For Be2SiGeP4 (I-4), we look for the share of P replaced by As at which the Debye temperature equals 579.5 K within a tolerance of 10.0 K. The answer is found by running PBEsol calculations in GPAW at several settings. Runs can be carried out at 0, 25, 50, 75 and 100 % and at no other settings.

Starting at 0 %, the value obtained is 608.1 K. The search began at one end of the settings, where the result turned out too high. Only one direction was left open after that, and the following run, at 25 %, gave 549.4 K. No setting met the tolerance. 0 % and 25 % are neighbouring settings whose results lie on either side of the target of 579.5 K, but neither comes close enough. The closer of the two is 0 %, with 608.1 K, and a straight line between the two results reaches the target at about 12 %.